## Tuning the density of AgMo5 (P2/m) by strain along [001] under uniaxial stress

We want the strain along [001] under uniaxial stress that brings the density of AgMo5 (P2/m) to 9.998 g/cm³, give or take 0.009 g/cm³. Calculations with EAM, run in LAMMPS, are used to find it. Runs can only be done at -2, -1, 0, +1 and +2 %. Nothing in between is available.

First run at 0 %: 10.082 g/cm³.

Because stretching a crystal usually lowers its density, and the current value is too high, +2 % is the setting to try next. It gives 9.998 g/cm³. That is within the tolerance of the target, so the search stops here after two runs.